Screening single layers by work function

I am looking for a crystal among 8 single layers whose work function is 4.3 eV, within 0.1 eV. Each candidate is calculated in turn with PBEsol in VASP. Earlier calculations already give the mean nearest-neighbour distance for every candidate. These values are collected in the following table.

| candidate | mean nearest-neighbour distance (Å) |
|---|---|
| ReWSn2S8 | 2.422 |
| MoSnSe2S2 | 2.469 |
| FeCl2 | 2.424 |
| LaNdCl4 | 2.949 |
| Hf3Te2Se2S2 | 2.611 |
| Nb2CrS6 | 2.371 |
| TaCrTe4 | 2.686 |
| CaCuCl4 | 2.440 |

Earlier results for single layers show that those with a larger mean nearest-neighbour distance mostly have a smaller work function. This guides the choice of the next candidate.

1. First candidate: ReWSn2S8, with a work function of 5.6 eV.
2. Above target. The next choice is TaCrTe4, with a larger mean nearest-neighbour distance of 2.686 Å, giving 4.6 eV.
3. The result is above the target. I turn to a crystal with a larger mean nearest-neighbour distance, LaNdCl4 (2.949 Å), which gives 3.9 eV.

Summary after three runs: the search found no crystal. With 4.3 eV as the target, the search rule and the results in hand place the wanted mean nearest-neighbour distance between 2.686 Å and 2.949 Å, and no remaining candidate has a value there. The closest result was 4.6 eV, for TaCrTe4.